I went looking among 12 crystals that contain copper for one with a minimum direct gap of 1.527 eV (tolerance 0.060 eV), running GPAW with rSCAN on one candidate after another. All structures had been relaxed with PBE first, and I used them as they were.

I already had the mean atomic mass for all of them:

| candidate | structure | mean atomic mass (u) |
|---|---|---|
| GaCuAsCl | I2_12_12_1 | 60.9 |
| Li2CuTeS3I | Cm | 53.5 |
| ScCuF4 | R-3m | 30.7 |
| AlCuS2 | I-42d | 38.7 |
| CuInS2 | I-42d | 60.6 |
| CuI | zinc blende | 95.2 |
| GaCuSe2 | I-42d | 72.8 |
| GaInCu2S4 | I-4 | 55.0 |
| Na2CuBr2Cl | P3m1 | 50.8 |
| GaCuAsBr | I2_12_12_1 | 72.0 |
| ScInCu2O4 | P-3m1 | 43.9 |
| GaInCu2Te4 | I-4 | 102.8 |

From what we already know about crystals that contain copper, a smaller minimum direct gap usually comes with a higher mean atomic mass. That guided the next pick. The first crystal I calculated was Na2CuBr2Cl, which gave 1.842 eV. The result exceeded the target, and a candidate with a higher mean atomic mass was chosen, GaCuAsCl at 60.9 u. This gave 0.622 eV. Joining the last two results with a straight line, I expected the target at a mean atomic mass of roughly 53.4 u. So I took Li2CuTeS3I (53.5 u) and got 1.509 eV. That makes this the crystal I was after, matching 1.527 eV closely enough.